To find a change in volume per atom of 1.987 %, within 0.100 %, among 11 silver-doped crystals, we evaluate the candidates one at a time with MACE-MPA-0 in MACE 0.3.16. Previous calculations fix the distance to the site's neighbours of every candidate. The table below gathers these results.

| candidate | crystal structure | defect | mean distance to neighbours (Å) |
|---|---|---|---|
| FeAl2O4 | spinel | Ag-doped, cell of 28 atoms | 2.15 |
| MgZnCd4S6 | P3m1 | Ag-doped, cell of 48 atoms | 2.54 |
| MgNi4O8 | R-3m | Ag-doped, cell of 26 atoms | 2.11 |
| Cu3Pd | Cu3Au type | Ag-doped, cell of 32 atoms | 2.66 |
| TiAl4Cu | I-4m2 | Ag-doped, cell of 24 atoms | 2.81 |
| LiAl2Pd | Heusler | Ag-doped, cell of 32 atoms | 2.70 |
| BiFeO3 | R3c | Ag-doped, cell of 40 atoms | 2.28 |
| MgSiO3 | C2/m | Ag-doped, cell of 30 atoms | 2.41 |
| SiC | P6_3mc | Ag-doped, cell of 32 atoms | 2.12 |
| LiIn2Ru | Heusler | Ag-doped, cell of 32 atoms | 2.79 |
| NiRuSi4 | P4/mmm | Ag-doped, cell of 24 atoms | 2.63 |

Earlier results indicate that, within silver-doped crystals, the change in volume per atom is mostly smaller where the distance to the site's neighbours is larger. This trend guides the selection.

1. A calculation for Ag-doped TiAl4Cu, the first candidate, yields 1.821 %.
2. Too low, so we pick a crystal with a smaller distance to the site's neighbours. The choice is Ag-doped LiIn2Ru, at 2.79 Å, which gives -0.716 %.
3. For Ag-doped LiIn2Ru, the value moves the wrong way despite its distance to the site's neighbours, which shows the limits of the rule of thumb. The search continues. Since the value is too low, the search moves to Ag-doped BiFeO3, whose distance to the site's neighbours is smaller at 2.28 Å. Its result is 1.846 %.
4. That is too low, so the next candidate has a smaller distance to the site's neighbours: Ag-doped FeAl2O4, at 2.15 Å. It gives 1.943 %.

This crystal fits the target of 1.987 %, and the search concludes after four runs in total.